The target was a density of 7.03 g/cm³ for BaCdBiF (P4/nmm), within 0.01 g/cm³, reached by varying the strain along [001] under uniaxial stress. The calculations used PBE in VASP 6.6.1. Runs were possible only at -2, -1, 0, +1 and +2 %.

Run 1 was made at 0 % and gave 7.10 g/cm³. The last value came out too high. As stretching a crystal usually lowers its density, the appropriate side was clear, and +2 % produced 7.03 g/cm³. That met the target of 7.03 g/cm³ within the tolerance, which closed the search.